## Screening crystals of three elements for a chosen phonon-limited resistivity at 300 K

Calculations with PBEsol in the unnamed code were run on 8 crystals of three elements, one at a time, to find one whose phonon-limited resistivity at 300 K reached 46 μΩ cm within 1 μΩ cm. The table below records the Drude plasma energy of the candidates, taken from earlier calculations.

```
candidate,structure,Drude plasma energy (eV)
GaInP2,R-3m,7.03
TaRhRu2,P4/mmm,7.08
TiTaSi4,F222,4.30
TiWGe4,P4/mmm,4.54
NbVN2,P3m1,3.24
LaAl2Ge2,P-3m1,4.40
HfNbSi,Ima2,3.79
BaNbO3,cubic perovskite,4.77
```

Among crystals of three elements, a higher Drude plasma energy had mostly gone with a lower phonon-limited resistivity at 300 K in earlier results. The search was steered by this.

Run 1 was on TiWGe4. The phonon-limited resistivity at 300 K came to 17 μΩ cm.

Result too low. Moved to a lower Drude plasma energy with NbVN2 (3.24 eV): 76 μΩ cm.

Fitting a straight line to the last two results pointed to a Drude plasma energy of about 3.90 eV. Next was HfNbSi, with 3.79 eV, the nearest available. Result: 29 μΩ cm.

Stopped the search after three runs. The results and the search rule placed the Drude plasma energy of the wanted crystal between 3.24 eV and 3.79 eV. No remaining candidate had a Drude plasma energy in that range. The closest was HfNbSi, with 29 μΩ cm.